The volume per atom of Ta3NbC2 (C2/m) as a function of biaxial strain in the (001) plane: locating a target value

We want to find the biaxial strain in the (001) plane at which Ta3NbC2 (C2/m) has a volume per atom of 14.2 Å³, to within 0.1 Å³. The calculations are done with PBEsol in VASP 6.6.1. The runs can only be carried out at the following settings: -1.5, 0, +1.5 and +3 %.

We begin with +1.5 %, which yields 13.9 Å³. Known from physics: stretching a crystal usually gives it more volume. With the current value too low, the search moves to +3 % and obtains 14.2 Å³. That is close enough to the target, and no further run is needed.